**Determination of the biaxial strain in the (11-20) plane at which GaAlSb2 (P3m1) attains a prescribed density**

At which biaxial strain in the (11-20) plane does the density of GaAlSb2 (P3m1) come to 4.96 g/cm³, within 0.01 g/cm³? Calculations with PBE, carried out in VASP, are used to answer this. Runs are possible at -4.5, -3, -1.5 and 0 %, and at no intermediate or other setting.

The initial calculation at 0 % yields 4.69 g/cm³. With the value too low, the choice of the next setting follows from physics: stretching a crystal usually lowers its density. The run at −1.5 % gives 4.79 g/cm³. A linear estimate from the last two results places the target at about −4.1 %. The closest setting available, −4.5 %, gives 4.96 g/cm³. The result agrees with the target of 4.96 g/cm³ within the tolerance, so the search is complete after three runs.